The aim is to find the thickness of a film with (110) faces at which the band gap of RbBr (CsCl type) reaches 5.636 eV, within 0.006 eV. Calculations with PBE0@PBE in GPAW answer this. Structural relaxation preceded these calculations and was done with PBEsol. Runs could be carried out at 8.6, 11.5, 14.4 and 17.3 Å and at no other setting.

The initial setting is 14.4 Å. It gives 5.612 eV. The value falls short of the target. A second setting, 8.6 Å, is tried to see how the result responds. It gives 5.505 eV. The search must go the other way. The run at 17.3 Å gives 5.633 eV. With this result, the target of 5.636 eV is met within the tolerance. The search is complete.

The table below lists every run described above, in the order in which it was made.

| thickness (Å) | band gap (eV) |
|---|---|
| 14.4 | 5.612 |
| 8.6 | 5.505 |
| 17.3 | 5.633 |